To find the biaxial strain in the (001) plane at which the maximum zone-centre phonon frequency without LO shift of CuO (P4_2/mmc) comes to 515.94 cm⁻¹, give or take 0.70 cm⁻¹, I did a series of PBE runs in VASP. Runs are possible at -1.5, -0.75, 0, +0.75 and +1.5 % and at no other settings.

I began with 0 % and got 521.36 cm⁻¹.

Too high so far. With only one point the direction is unclear, so the second run is at +0.75 %, giving 524.34 cm⁻¹.

The linear estimate from the last two points is about -1.36 %. I ran the closest available setting, -1.5 %, and got 514.66 cm⁻¹.

Since -1.5 % and 0 % bracket the target, the next run is at -0.75 %, between them, giving 518.11 cm⁻¹.

The search ends without a match. The target of 515.94 cm⁻¹ lies between the results for -1.5 % and -0.75 %, which are neighbouring settings, but neither is within the tolerance. The closest is -1.5 %, with 514.66 cm⁻¹. A straight line between the two results reaches the target at about -1.22 %.